For LaAgO2 (P6_3/mmc), the pressure is to be found at which the static permittivity equals 11.16 within 0.10. To this end, a series of calculations is performed in the unnamed plane-wave code with PBE. Runs were possible at 0, 5, 10 and 20 GPa only, and the discussion below is confined to these settings.

The search begins at 0 GPa, where the result is 12.52. The value obtained at the extreme setting used first is too high. This leaves only the settings on one side to be examined, beginning with 5 GPa, for which the calculation gives 11.19. The deviation from the target is within the tolerance. The search is accordingly complete after two runs.